### Data on LaAlO3 (cubic perovskite): biaxial strain in the (111) plane and the resulting strain normal to the plane

Runs with PBE in GPAW 26.7.0 are used to find the biaxial strain in the (111) plane at which LaAlO3 (cubic perovskite) has a strain normal to the plane of 0.4 %, to within 0.1 %. Calculations are available only at the following settings: -2, -1, +1 and +2 %.

The search begins at -2 %, which gives 1.0 %.

Because a crystal that is stretched in a plane usually gets thinner across it, a value that is too high points the search towards +1 %, where the result is -0.5 %.

A linear estimate from the last two runs puts the target at about -0.8 %. The closest setting available is -1 %, and it gives 0.5 %.

This value is acceptable, being within the tolerance, and the search concludes with three runs in all.